The strain along [001] under uniaxial stress that gives MgZn2SnO4 (P-42m) a chosen volume per atom

This entry finds the strain along [001] under uniaxial stress at which the volume per atom of MgZn2SnO4 (P-42m) reaches 13.978 Å³, within 0.004 Å³. Calculations with PBE in VASP 6.6.1 supply each value. Only the settings -1.6, -0.8, 0, +0.8 and +1.6 % are available for this search.

The first run, at +0.8 %, gives 14.046 Å³.
The value so far is too high. Since stretching a crystal usually gives it more volume, the search moves to 0 %, which gives 14.023 Å³.
The last two runs, joined by a straight line, point to about -1.57 %. The search takes -1.6 %, the nearest available, and obtains 13.978 Å³.
This meets the target of 13.978 Å³ within the tolerance, so no further run follows.

The table below lists every run described above, in the order of execution.

\begin{tabular}{lr}
\hline
strain (\%) & volume per atom (Å³) \\
\hline
0.8 & 14.046 \\
0 & 14.023 \\
-1.6 & 13.978 \\
\hline
\end{tabular}